Search over the share of F replaced by Cl for CsF (rock salt), target transverse speed of sound 1.41 km/s, tolerance 0.01 km/s. Method PBEsol, program VASP. Available settings for the runs: 0, 25, 50, 75 and 100 %. No other values can be run.

Run 1, at 75 %, gives 1.43 km/s. The value is above the target, and the direction is not yet known. Second run at 50 % gives 1.45 km/s.

From a linear estimate through the last two points, the target lies at about 100 %. The nearest setting available is 100 %, which gives 1.41 km/s. The target was 1.41 km/s, and this result is within tolerance. Done.